Which of the crystals that contain tin has the mean nearest-neighbour distance we want

We're looking through 11 crystals that contain tin for a mean nearest-neighbour distance of 2.85 Å, with a tolerance of 0.02 Å. The mean nearest-neighbour distance of each candidate is calculated with SG4 in VASP 6.6.1 as we go. Already known for each candidate is its mean atomic mass, shown below.

```json
[
  {"candidate": "Cu2ZnSnSe4", "structure": "I-42m", "mean atomic mass (u)": 78},
  {"candidate": "Sn3PbTe4", "structure": "Pm-3m", "mean atomic mass (u)": 134},
  {"candidate": "Cd2GeSnP4", "structure": "Fmm2", "mean atomic mass (u)": 68},
  {"candidate": "SiSn", "structure": "P-3m1", "mean atomic mass (u)": 73},
  {"candidate": "In2Ni3Sn", "structure": "P6/mmm", "mean atomic mass (u)": 87},
  {"candidate": "Cu2SnTe3", "structure": "Imm2", "mean atomic mass (u)": 105},
  {"candidate": "CuAgHgSnSe4", "structure": "I-4", "mean atomic mass (u)": 101},
  {"candidate": "CuAgPdSn", "structure": "Pmmm", "mean atomic mass (u)": 99},
  {"candidate": "PtSn3Te8", "structure": "P-3m1", "mean atomic mass (u)": 131},
  {"candidate": "Ag2HgSnSe4", "structure": "I-42m", "mean atomic mass (u)": 106},
  {"candidate": "RhSn", "structure": "NiAs type", "mean atomic mass (u)": 111}
]
```

So for crystals that contain tin, earlier results say the mean atomic mass and the mean nearest-neighbour distance mostly rise together. A higher mean atomic mass tends to mean a larger mean nearest-neighbour distance, and we pick on that basis.

1. Our first calculation is for Ag2HgSnSe4, which comes to 2.59 Å.
2. Below the target. Next is PtSn3Te8, whose mean atomic mass is higher at 131 u, giving 2.84 Å.

Here we have it: this crystal is the one we wanted.